Search among films that contain aluminium for a specified band gap

We sought, among 8 films that contain aluminium, a crystal with a band gap of 2.3 eV, within 0.1 eV. The band gap was calculated for one candidate at a time with LDA in CP2K 2026.2.

Each candidate's mean nearest-neighbour distance is already known from earlier calculations, and the values are tabulated as follows.

\begin{tabular}{lrrr}
\hline
candidate & crystal structure & film & mean nearest-neighbour distance (Å) \\
\hline
YAl(110) & CsCl type & 15.1 Å & 3.0401 \\
VAlO4(100) & I-4m2 & 3.7 Å & 1.7364 \\
AlBBiAs(11-20) & R3m & 7.9 Å & 2.1947 \\
Al5InO9(0001) & – & 13 Å, In at the surface & 1.8353 \\
Al3Ag2(001) & – & 10 Å, Ag at the surface & 2.7188 \\
Al2S3(0001) & R-3c & 8.2 Å & 2.3433 \\
Al3InBAs5(11-20) & R3m & 7.9 Å & 2.3238 \\
Al2GaAs2P(010) & Imm2 & 11.9 Å & 2.3718 \\
\hline
\end{tabular}

Earlier results for films that contain aluminium show that those with a larger mean nearest-neighbour distance mostly have a smaller band gap, and this trend was used to guide the choice of candidates. Starting with Al3InBAs5(11-20), the calculated band gap is 0.9 eV. This is too low, so a crystal with a smaller mean nearest-neighbour distance was chosen next: VAlO4(100), with a mean nearest-neighbour distance of 1.7364 Å. It gives 2.9 eV. From the last two results, a linear estimate gives a mean nearest-neighbour distance of approximately 1.9126 Å. Among the candidates not yet calculated, Al5InO9(0001) (1.8353 Å) is nearest, and its value is 2.2 eV. Its value matches the target of 2.3 eV within the tolerance, so this is the crystal being looked for.